We look for the strain along [001] under uniaxial stress at which BaTe (rock salt) has a transverse strain of -0.161 %. A deviation of up to 0.030 % is accepted. The calculations use PBE in CP2K. The available settings are limited to -2.4, -1.2, +1.2 and +2.4 %.

At -2.4 %, the first run gives 0.299 %. At this point the value is too high. The relevant fact is that a crystal that is stretched in one direction usually shrinks across it. This points to -1.2 % as the next setting. The run gives 0.148 %. Drawing a straight line through the last two results gives about +1.3 % for the target. The nearest setting available is +1.2 %. It yields -0.144 %. This value is close enough to -0.161 %. The search ends after three runs.

The runs described above are summarized in the next table. Their order is the order in which they were made.

| strain (%) | transverse strain (%) |
|---|---|
| -2.4 | 0.299 |
| -1.2 | 0.148 |
| 1.2 | -0.144 |